Locating the pressure at which Al2AsP (Cm) attains a target lattice parameter a

The aim is to find the pressure that brings the lattice parameter a of Al2AsP (Cm) to 12.794 Å with a tolerance of 0.010 Å. Calculations are carried out at the PBEsol level in GPAW. No settings other than 0, 1.5, 3 and 6 GPa were included in the calculations.

An initial run at 0 GPa yields 13.078 Å. The result to date is too high. It is established that pressure usually shortens the lattice parameters, so the search continues with 1.5 GPa, for which a value of 12.999 Å is obtained. The last two runs, joined by a straight line, indicate a setting of about 5.4 GPa. The nearest available choice is 6 GPa, returning 12.794 Å. This value meets the target within the tolerance, and no further calculations are required.